We seek the biaxial strain in the (010) plane at which Sr2TaBiO6 (Amm2) attains a density of 6.698 g/cm³ to within 0.010 g/cm³, determining it through WC calculations in SIESTA 5.4.2. Calculations are available only at -2, -1, 0, +1 and +2 %, so the answer has to be drawn from these settings.

Starting at +1 %, one obtains 6.479 g/cm³. The result so far was too low, and since stretching a crystal usually lowers its density, the next run used -1 %, which gave 6.625 g/cm³. Drawing a straight line through the last two points suggests roughly -2.0 %, so the run is made at the nearest setting, -2 %, which yields 6.696 g/cm³. The result is therefore close enough to the target, and the search concluded after three runs.